# Determination of the share of S replaced by Te at which WMoSe2S2 (Pm) attains a prescribed lattice parameter b

It is asked at which share of S replaced by Te the lattice parameter b of WMoSe2S2 (Pm) reaches 3.252 Å, within 0.008 Å. The question is answered by calculations with PBE+D3(BJ) in GPAW. The settings open to calculation are restricted to 0, 25, 50, 75 and 100 %.

A value of 3.381 Å results from the first run, at 100 %.
A value that is too high was obtained in the first run, which used the end point of the range of settings. The remaining settings all lie on one side of it, and 50 % is taken next. It gives 3.294 Å.
A linear estimate from the last two runs places the target at about 26 %. The run is therefore made at 25 %, the nearest available setting, and yields 3.254 Å.
Since this falls within the tolerance, the search is complete, three runs having been made.

The runs described above are listed in the table below in the order in which they were carried out.

| share replaced (%) | b (Å) |
|---|---|
| 100 | 3.381 |
| 50 | 3.294 |
| 25 | 3.254 |